Among 9 crystals of two elements, I want one whose maximum zone-centre phonon frequency without LO shift is 175.10 cm⁻¹, within 10.00 cm⁻¹. I run PBE+D3(BJ) in VASP, one candidate after another. Known volumes per atom of the candidates, from earlier calculations:

| candidate | volume per atom (Å³) |
|---|---|
| BeCl2 (fluorite) | 17.4 |
| TiS3 (P2_1/m) | 17.8 |
| CuBr (I4_1/amd) | 23.8 |
| GaSe (P6_3mc) | 24.5 |
| SiSe2 (rutile) | 20.8 |
| HgS (P3_221) | 23.8 |
| AuSn3 (Fm-3m) | 23.9 |
| SnO2 (P6_3mc) | 13.3 |
| InTe (C2/m) | 30.5 |

For crystals of two elements, I know from earlier results that the maximum zone-centre phonon frequency without LO shift is mostly lower when the volume per atom is larger. I pick candidates accordingly. I begin with BeCl2 and get a maximum zone-centre phonon frequency without LO shift of 226.84 cm⁻¹. Too high. Moving to a larger volume per atom, the next choice is SiSe2 (20.8 Å³), which yields 382.72 cm⁻¹. The result for SiSe2 moved away from the target, against the rule of thumb. So the volume per atom is not all that counts. I continue. A crystal with a larger volume per atom is needed because the last value is too high. The choice falls on InTe (volume per atom 30.5 Å³), which gives 180.88 cm⁻¹. This crystal fits, which ends the search.